Using PBE in Quantum ESPRESSO 7.5, I looked for the share of Ti replaced by Zr at which the density of SrTiO3 (cubic perovskite) equals 5.137 g/cm³ to within 0.010 g/cm³. The settings available to me were limited to 0, 25, 50, 75 and 100 %.

I started at 50 % and got 5.099 g/cm³.

The result is too low, and I do not yet know which way to turn. At 100 %, I get 5.185 g/cm³.

A straight line through the last two runs reaches the target at about 72 %. The nearest setting available is 75 %, and it gives 5.144 g/cm³.

Since this is within the tolerance, there was no need for another run.

For completeness, here are all the runs described above, in the order I made them.

| share replaced (%) | density (g/cm³) |
|---|---|
| 50 | 5.099 |
| 100 | 5.185 |
| 75 | 5.144 |